Among 13 crystals of three elements, which one has a minimum direct gap of 1.63 eV, within 0.10 eV? r2SCAN+D3(BJ) calculations in the unnamed plane-wave code are run for one candidate at a time.

The table below gives the volume per atom of every candidate. These values come from earlier calculations.

```
candidate          volume per atom (Å³)
GeBiTe3 (P-31m)                   34.14
HfSn3S8 (P-3m1)                   22.98
ZrTiO4 (Pmma)                     12.78
Mo4Se7S (Pm)                      20.15
Mg2V2O7 (C2/m)                    11.91
LiTaO3 (R3c)                      10.38
Zn2In2S5 (R3m)                    21.74
Ga3AlAs4 (P-4m2)                  22.46
GaCuO2 (P6_3/mmc)                 10.77
W2MoS6 (P3m1)                     17.93
Sn2SeS3 (P-3m1)                   23.87
Ba2SiO4 (I4/mmm)                  13.79
CuScO2 (R-3m)                     12.57
```

For crystals of three elements, earlier results indicate that the minimum direct gap is mostly smaller where the volume per atom is larger. The search uses this to decide which candidate to try.

First candidate: Zn2In2S5, with 0.39 eV. That is too low. So the next candidate has a smaller volume per atom: Ba2SiO4, with 13.79 Å³. It gives 3.65 eV. A straight line through the last two results puts the target at a volume per atom of about 18.72 Å³. Of the candidates left, W2MoS6 comes nearest, with 17.93 Å³. It gives 1.60 eV. This is the one that was looked for, with the target of 1.63 eV met.